Sought: one of 12 crystals of three elements with a band gap of 5.722 eV, within 0.200 eV. Candidates are calculated one at a time with mTASK in VASP 6.6.1. Before these calculations, each structure was relaxed with r2SCAN. The mean atomic mass of each candidate is already known:

```
candidate          mean atomic mass (u)
ZnCdO2 (Cm)                          52
GaIn3As4 (Pmm2)                      89
MgZnO2 (R3m)                         30
La3SnO (Pm-3m)                      110
Sn2SO3 (R-3m)                        53
MgCdTe2 (Pmc2_1)                     98
ZnSiO3 (R3c)                         28
Mg2AuAs (Heusler)                    80
ZrNb3N4 (Pmm2)                       53
MgAl2O4 (spinel)                     20
MgZnS2 (R3m)                         38
CdPbP2 (P-4m2)                       95
```

The choice is guided by earlier results for crystals of three elements: a higher mean atomic mass usually comes with a smaller band gap. For CdPbP2, the first candidate, the band gap is 0.000 eV. The value lies below the target, so MgZnO2 is chosen for its lower mean atomic mass, 30 u. It yields 3.062 eV. The value falls short of the target, so the next candidate has a lower mean atomic mass. MgAl2O4, at 20 u, gives 8.309 eV. The last two results, joined by a straight line, suggest a mean atomic mass of about 25 u. The nearest candidate still available is ZnSiO3 at 28 u. It gives 5.719 eV. This meets the target within the tolerance, so the search ends here with this crystal.